Which of 9 crystals that contain phosphorus has a Young's modulus within 2.0 GPa of 52.5 GPa? Candidates are calculated one by one with PET-OMAD-S+D3(BJ) in UPET. Earlier calculations provide the formation energy of all candidates. They are collected in the table below.

| candidate | structure | formation energy (eV/atom) |
|---|---|---|
| AlGaIn4P6 | P3m1 | -0.2199 |
| Al5As2P3 | R3m | -0.4443 |
| AlInBiP | Pm | 0.0095 |
| Al3AsP2 | Imm2 | -0.4592 |
| Al5GaP4N2 | Cm | -0.5876 |
| In4As3P | Amm2 | -0.1293 |
| Ga5In2P7 | R3m | -0.2854 |
| In6Sb2As3P | P31m | -0.0710 |
| In5As2P3 | Imm2 | -0.1396 |

The candidates are crystals that contain phosphorus. For such crystals that contain phosphorus, earlier results link a higher formation energy with a lower Young's modulus in most cases. The choice relies on this link. Starting with Ga5In2P7, the result is 98.8 GPa. Since the value is above the target, a crystal with a higher formation energy is chosen next. This is In6Sb2As3P (-0.0710 eV/atom), which gives 58.3 GPa. Joining the two most recent results by a straight line indicates a formation energy of about -0.0403 eV/atom. Among those left, AlInBiP (0.0095 eV/atom) lies nearest and gives 52.2 GPa. This crystal is the one that was looked for, and the search ends here.